## Screening crystals that contain indium for a target band gap

Using VASP 6.6.1 with TASK, the band gap is calculated for one of 13 crystals that contain indium after another, until one comes within 0.1 eV of 1.0 eV. The structures used here come from an earlier relaxation with r2SCAN.

For every candidate, the mean atomic mass is known in advance. Here it is:

| candidate | mean atomic mass (u) |
|---|---|
| InPbAsSe (R3m) | 119.0 |
| InBi (wurtzite) | 161.9 |
| GaIn2Sb3 (I-4m2) | 110.8 |
| In6As5P (P3m1) | 91.2 |
| GaIn3S6 (P1) | 60.7 |
| Sc2In2BN5 (R3m) | 40.0 |
| In7As3P4 (R3m) | 82.3 |
| GaIn5N6 (P3m1) | 60.7 |
| GaIn5Sb6 (P3m1) | 114.5 |
| AlGa2In2Sb5 (I-4m2) | 100.5 |
| GaIn4Bi2P3 (Imm2) | 104.0 |
| Ga2InBi2P (P3m1) | 117.2 |
| V2GaInO8 (P-1) | 34.5 |

As a guide, earlier results show that crystals that contain indium with a higher mean atomic mass mostly have a smaller band gap.

Starting with GaIn4Bi2P3, the calculation gives 0.0 eV.

Too low. Moving to a lower mean atomic mass, the next choice is GaIn3S6 (60.7 u), which yields 2.5 eV.

A linear estimate based on the last two results gives a mean atomic mass of about 86.7 u. Since In7As3P4 is nearest among those left, at 82.3 u, it is calculated next and gives 1.0 eV.

That is close enough to 1.0 eV, which makes this the crystal the search was after.